We look for the thickness of a film with (100) faces at which the mean nearest-neighbour distance of Mg4ZnPd (C2/m) reaches 2.775 Å, within 0.001 Å, using PBE in VASP. Any run has to use one of 5, 10, 15.1 and 20.1 Å.

A first run at 15.1 Å returns 2.769 Å. Too low so far. To find the right direction, a second run at 5 Å is made, giving 2.793 Å. The results at 5 Å and 15.1 Å enclose the target, so 10 Å comes next and yields 2.775 Å. That is close enough to the target of 2.775 Å, and the search stops here.

All runs, in the sequence in which they were carried out, are collected here.

```json
[
  {"thickness (Å)": 15.1, "mean nearest-neighbour distance (Å)": 2.769},
  {"thickness (Å)": 5, "mean nearest-neighbour distance (Å)": 2.793},
  {"thickness (Å)": 10, "mean nearest-neighbour distance (Å)": 2.775}
]
```